### Searching films with (110) faces that contain nitrogen for a target ionisation energy

Using PBEsol in VASP, candidates from 13 films with (110) faces that contain nitrogen are calculated one after the other until one has an ionisation energy within 0.10 eV of 3.66 eV.

Earlier calculations already give the mean nearest-neighbour distance of every candidate, listed below.

| candidate | crystal structure | film | mean nearest-neighbour distance (Å) |
|---|---|---|---|
| B3P2N(110) | – | 10 Å, N at the surface | 1.766 |
| Sc4InN5(110) | I4/mmm | 4.5 Å | 2.138 |
| LiSi2N3(110) | Cmc2_1 | 4.6 Å | 1.727 |
| Sc2In3N5(110) | – | 8 Å, Sc at the surface | 2.187 |
| AlN(110) | – | 9 Å, Al at the surface | 1.943 |
| Mg2BeSi3N6(110) | – | 10 Å, Be at the surface | 1.764 |
| ScAlGaN3(110) | I4mm | 4.3 Å | 2.031 |
| HfMoN2O2(110) | C2/m | 11.2 Å | 1.866 |
| GaIn2N3(110) | – | 11 Å, Ga at the surface | 2.035 |
| Sc2GaN3(110) | I4/mmm | 8.8 Å | 2.127 |
| TaNO(110) | C2/m | 7.4 Å | 1.897 |
| Ga2PN(110) | – | 8 Å, N at the surface | 2.051 |
| MgSiN2(110) | I-42d | 4.9 Å | 1.767 |

Among films with (110) faces that contain nitrogen, a larger mean nearest-neighbour distance has mostly gone with a lower ionisation energy in earlier results, so the choice is made with that in mind.

1. A first calculation on MgSiN2(110) returns 5.06 eV.
2. Too high. Next is ScAlGaN3(110), which has a larger mean nearest-neighbour distance (2.031 Å), giving 4.16 eV.
3. A linear estimate from the last two results places the target near a mean nearest-neighbour distance of 2.178 Å. The closest remaining candidate is Sc2In3N5(110) (2.187 Å), which gives 3.64 eV.

Close enough to 3.66 eV. This crystal is the one, found after three runs.